# Searching crystals that contain cadmium for a target minimum direct gap

Among 11 crystals that contain cadmium, we search for one whose minimum direct gap is 0.7 eV within 0.1 eV. The candidates are calculated one by one with WC, using FLEUR. The crystal structures had been relaxed with PBE before these calculations. Each candidate's mean atomic mass is already available and is shown in the table.

| candidate | structure | mean atomic mass (u) |
|---|---|---|
| BaCd2AsP | P4mm | 93.61 |
| Cd4Te3Se | R3m | 113.93 |
| CdF2 | fluorite | 50.14 |
| MgGa4CdO8 | F-43m | 38.83 |
| CdAs2O6 | P-31m | 39.81 |
| Sr3CdF8 | Pm-3m | 43.94 |
| MgCd3SeS3 | P3m1 | 67.09 |
| Cd2SeS | Pmn2_1 | 83.96 |
| Na6CdCl8 | Fm-3m | 35.60 |
| MgHf2CdO6 | R3 | 58.97 |
| CsRbCd2F6 | Fm-3m | 55.72 |

In crystals that contain cadmium, as earlier results show, the minimum direct gap mostly decreases as the mean atomic mass becomes higher. This served as our guide in the search.

We start with Sr3CdF8, which gives 4.8 eV.

To bring the value down, we take Cd4Te3Se, which has a higher mean atomic mass (113.93 u). This gives 0.2 eV.

Since the value is too low, the next choice is BaCd2AsP, with a lower mean atomic mass of 93.61 u. Its result is 0.4 eV.

A linear estimate from the last two results gives a mean atomic mass of about 63.13 u. The closest remaining candidate is MgCd3SeS3, at 67.09 u. It gives 1.2 eV.

A straight-line estimate through the latest two results gives a mean atomic mass of about 83.67 u. Of the candidates not yet calculated, Cd2SeS lies nearest, at 83.96 u, and yields 0.5 eV.

After five runs, the search ends without a match. The results so far and the rule that guided the search both point to a wanted crystal with a mean atomic mass between 67.09 u and 83.96 u, but none of the candidates not yet tried falls in that range. The closest result was that of Cd2SeS, at 0.5 eV.